**Selecting a crystal by effective electron mass from a set of crystals of space group C2/m**

Consider 8 crystals of space group C2/m. Using LDA in SIESTA 5.4.2, we calculate the effective electron mass candidate by candidate until one reaches 0.133 mₑ within 0.020 mₑ. The crystal structures used here had been relaxed beforehand with another method, r2SCAN+D3(BJ). We start from what earlier calculations have already established, namely the band gap of each candidate, given in the table that follows.

```
candidate    band gap (eV)
Ga3Te2S               0.91
Zr4HfPtS12            0.79
PtSn2Se2S4            0.45
PtSn2S6               1.13
Hg3Bi2S2Cl8           2.88
BiI                   0.63
BiSbSe3               0.30
Pt2Sn3S10             1.22
```

Earlier results give a useful hint here. For crystals of space group C2/m, a larger band gap mostly goes together with a larger effective electron mass, so we can use the band gap of each candidate to guide the choice. Beginning with Pt2Sn3S10, we find 0.702 mₑ. We are above the target and therefore move to a smaller band gap. For BiSbSe3, at 0.30 eV, we find 0.135 mₑ. The result meets the condition, so this is the crystal sought, found after two runs.